### Share of Li replaced by Na needed for a target transverse speed of sound in LiCl (rock salt)

Target: transverse speed of sound of LiCl (rock salt) at 2.711 km/s ± 0.030 km/s. Variable: share of Li replaced by Na. Method PBEsol, program VASP. Runs are available only at 0, 25, 50, 75 and 100 %.

At 100 %: 2.626 km/s.

Result of the first run is below the target. That run already sat at the limit of the range, so the search can only move one way. 75 % gives 2.762 km/s. Neither 75 % nor 100 % gives a value within tolerance, although the target of 2.711 km/s lies between the two results and no setting exists between them. 75 % is nearer, at 2.762 km/s. Interpolated setting for the target: about 84 %.